Target: an electron affinity of 2.804 eV for HfO2 (P2_1/c), within 0.006 eV. The setting varied is thickness of a film with (001) faces, and the electron affinity is calculated with PBE using Quantum ESPRESSO. Runs are available only at 5.2, 7.9, 10.5 and 13.1 Å.

Starting at 13.1 Å yields 3.218 eV. Run one was made at the end of the range and returned too high a value. That leaves settings on one side only. 7.9 Å comes next and gives 2.803 eV. The result meets the target (2.804 eV) within tolerance. Search complete.